## Dependence of the density of TiCoSb (half-Heusler) on biaxial strain in the (001) plane

The search described here concerns the biaxial strain in the (001) plane at which the density of TiCoSb (half-Heusler) attains 7.648 g/cm³, allowing a deviation of 0.010 g/cm³. It relies on calculations with r2SCAN, run in GPAW. Only the settings -0.75, 0, +0.75 and +1.5 % are accessible to calculation.

The first run, at 0 %, gives 7.572 g/cm³. It is known that stretching a crystal usually lowers its density. As the value at this stage is too low, the search proceeds to -0.75 %, which gives 7.651 g/cm³.

The result is therefore close enough to the target of 7.648 g/cm³, and the search ends after two runs. Interpolating between the calculated points, the target of exactly 7.648 g/cm³ would be reached at approximately -0.722 %.